The share of P replaced by As is varied for AlP (zinc blende). The aim is a volume per atom of 22.900 Å³, with a tolerance of 0.100 Å³. CP2K computes each run with PBE+D3(BJ). The available settings are 0, 25, 50, 75 and 100 %. No others can be used.

A run at 25 % comes first. It returns 20.893 Å³.

This is too low. One run does not show which way to go. A second run at 50 % gives 21.541 Å³.

The direction was right, the step too short. We go on to 75 %. The value is 22.213 Å³.

The value moved toward the target but fell short of it. We go further, to 100 %. The result is 22.911 Å³.

The target of 22.900 Å³ is met within the tolerance. The search stops here.

For exactly 22.900 Å³, interpolation gives a setting of about 99.6 %.